The aim here is to identify, among 12 crystals of space group P3m1, a crystal whose volume per atom equals 16.2 Å³ within 0.6 Å³. Candidates are calculated one after another with PBEsol in VASP. The following table lists the candidates together with their known mean atomic mass.

```
candidate  mean atomic mass (u)
Al3Sb2As                   66.6
AlCdCuO3                   41.8
MgCdCoO3                   40.6
CuIr                      127.9
Si4Sn5C7                   49.4
AlGa5PN5                   39.7
CrNiTeS                    67.6
Ga2Cu3Ag                   73.0
CdPb2SeS2                 111.7
Ga3Sb2P                    80.6
Al2GaBN4                   23.8
B4AsN3                     20.0
```

In earlier results for crystals of space group P3m1, the mean atomic mass and the volume per atom mostly rise together, those with a higher mean atomic mass having a larger volume per atom. This serves as a guide to the choice. The first calculation, for CdPb2SeS2, gives a volume per atom of 24.5 Å³. The result lies above the target. A candidate with a lower mean atomic mass is therefore selected, namely CrNiTeS, at 67.6 u, and its calculation yields 16.0 Å³. This crystal thus satisfies the criterion, and the search ends here.